The minimum direct gap of Ga2SeS (single layer) depends on the biaxial strain in its plane. Which biaxial strain in its plane gives 1.49 eV, within 0.07 eV? PBEsol calculations in FLEUR MaX-R8.1 are used to find out. The crystal structures come from an earlier relaxation with PBE. Runs are available only at 0, +1, +2 and +4 %.

At 0 %, the first run gives 2.05 eV. First run: extreme setting, value too high. Remaining settings lie on one side. Run at +1 % gives 1.86 eV. A straight line through the last two runs reaches the target at about +2.9 %. The nearest setting available is +2 %. It gives 1.67 eV. Right direction, but not far enough. So the next run is at +4 %. Result: 1.34 eV. No setting meets the target. The target of 1.49 eV lies between the results for +2 % and +4 %, but neither is within the tolerance. The closest is +4 %, with 1.34 eV. A straight line between the two results reaches 1.49 eV at about +3.1 %.

The runs above are collected in the following table, oldest first.

| strain (%) | minimum direct gap (eV) |
|---|---|
| 0 | 2.05 |
| 1 | 1.86 |
| 2 | 1.67 |
| 4 | 1.34 |